Among 8 crystals that contain nitrogen, we search for one with a minimum direct gap of 5.55 eV, within 0.20 eV. Candidates are calculated one at a time with HSE06@PBE in GPAW. All structures had been relaxed with r2SCAN before these calculations. Known values of the mean atomic mass for the candidates:

| candidate | mean atomic mass (u) |
|---|---|
| ZnSnN2 (Pna2_1) | 53 |
| LiNO3 (R-3c) | 14 |
| Al3InN4 (Cm) | 31 |
| HfGe5N8 (I-4) | 47 |
| Sn3N4 (I-43d) | 59 |
| Al3Ga2InN6 (Pm) | 35 |
| CsN3 (P4/mmm) | 44 |
| BN (wurtzite) | 12 |

For crystals that contain nitrogen, earlier results show that a higher mean atomic mass mostly goes with a smaller minimum direct gap, and the choice of candidates follows this. The minimum direct gap of ZnSnN2, the first candidate, comes out as 1.33 eV. The result is too low. Next is Al3Ga2InN6, whose mean atomic mass is lower (35 u), giving 3.08 eV. The value is below the target. A candidate with a lower mean atomic mass, LiNO3 at 14 u, gives 5.60 eV. With the target of 5.55 eV met within tolerance, this crystal ends the search. In total, three runs were made.